Calculations with PBE in VASP 6.6.1 are used to find a thickness of a hydrogen-capped film with (110) faces for GeSiC2 (I-42d). At that setting, the electron affinity should equal 2.558 eV within 0.020 eV. Runs are possible at 6.4, 7.9, 9.5 and 11.1 Å, and at no other setting.

The first setting is 11.1 Å. It gives 2.737 eV.

The value from the first run is too high. That run used the outermost setting, so nothing lies further in that direction. We therefore turn to 9.5 Å, and obtain 2.632 eV.

The last step went the right way, but not far enough. The next run is at 6.4 Å, further on. It gives 2.320 eV.

Since the target falls between the values at 6.4 Å and 9.5 Å, the next setting is 7.9 Å. It yields 2.554 eV.

The result is close enough to 2.558 eV. The search is complete after four runs.